The in-plane stress of RbBrO3 (R3m) is to be brought to -0.221 GPa, within 0.040 GPa, by adjusting the biaxial strain in the (0001) plane. All runs use PET-OMAD-S in UPET. Results can be obtained at -1, -0.5, +0.5 and +1 %. Intermediate or additional settings are not available.

At -1 %, the initial calculation yields -0.450 GPa.

At this stage the result is too low. It is known that more stretching needs more tensile stress. The search therefore moves to -0.5 %, where the value is -0.229 GPa.

The target is thereby reached within the tolerance, which ends the search after a total of two runs.